Selection of a crystal from crystals that contain tungsten by its Fermi velocity

This section identifies a crystal among 12 crystals that contain tungsten whose Fermi velocity equals 7.854 ×10⁵ m/s within 0.200 ×10⁵ m/s. Each candidate is calculated in turn with LDA in Elk 10.4.9. A preceding relaxation with PBE provides the crystal structures used here.

We list the known mean atomic mass of the candidates below.

```json
[
  {"candidate": "IrW (P4/mmm)", "mean atomic mass (u)": 188.0},
  {"candidate": "RuW (P4/mmm)", "mean atomic mass (u)": 142.5},
  {"candidate": "ZrW2Mo (P2/m)", "mean atomic mass (u)": 138.7},
  {"candidate": "TiW (Cmmm)", "mean atomic mass (u)": 115.9},
  {"candidate": "WAs2 (I4/mmm)", "mean atomic mass (u)": 111.2},
  {"candidate": "NbW (CsCl type)", "mean atomic mass (u)": 138.4},
  {"candidate": "W2SiC (P4/mmm)", "mean atomic mass (u)": 101.9},
  {"candidate": "NbW2Mo (Imm2)", "mean atomic mass (u)": 139.1},
  {"candidate": "NbWSiC (R3m)", "mean atomic mass (u)": 79.2},
  {"candidate": "NbW (Cmmm)", "mean atomic mass (u)": 138.4},
  {"candidate": "WMoSiN (Pmm2)", "mean atomic mass (u)": 80.5},
  {"candidate": "WN (WC type)", "mean atomic mass (u)": 98.9}
]
```

Among crystals that contain tungsten, earlier results indicate that the mean atomic mass and the Fermi velocity mostly rise together, with a higher mean atomic mass pointing to a higher Fermi velocity. This guides the search. The first candidate is NbW2Mo, whose Fermi velocity comes out at 7.519 ×10⁵ m/s. The result lies below the target, which points to RuW with its higher mean atomic mass of 142.5 u. It yields 5.937 ×10⁵ m/s. The rule of thumb fails for RuW, whose result lies further from the target. The mean atomic mass alone thus does not determine the result, and we continue. A higher mean atomic mass should raise the result, so we calculate IrW, with 188.0 u, and find 7.745 ×10⁵ m/s. This makes it the crystal sought, and the search stops here.